Which of the crystals of space group C2/m has the minimum direct gap we want

The goal is to find, among 11 crystals of space group C2/m, one with a minimum direct gap of 0.47 eV to within 0.10 eV. We compute the minimum direct gap candidate by candidate, using r2SCAN+D3(BJ) in the unnamed code.

Earlier calculations have the volume per atom for all the candidates, listed below.

| candidate | volume per atom (Å³) |
|---|---|
| BiSe2 | 27.834 |
| MgCdH4O4 | 8.794 |
| HfSeS | 23.957 |
| Ge3As2P | 22.697 |
| ZrHfS4 | 22.540 |
| TaBr3O | 24.740 |
| Li2Nb4O11 | 13.112 |
| BiSbTe3 | 33.927 |
| As2S3 | 21.707 |
| Al2Ga2SiO8 | 9.998 |
| MgAs2O6 | 12.048 |

Here is what guides the choice: among crystals of space group C2/m, a larger volume per atom mostly goes with a smaller minimum direct gap, going by earlier results. Our first calculation is for Ge3As2P, which comes to 0.76 eV. The result exceeds the target, and the search turns to a larger volume per atom. The choice is TaBr3O, at 24.740 Å³, which yields 2.29 eV. Here the rule of thumb fails, since TaBr3O ends up further from the target, so something besides the volume per atom plays a part. To bring the value down, a crystal with a larger volume per atom is needed. BiSbTe3, with a volume per atom of 33.927 Å³, gives 0.44 eV. So this is the crystal we were looking for.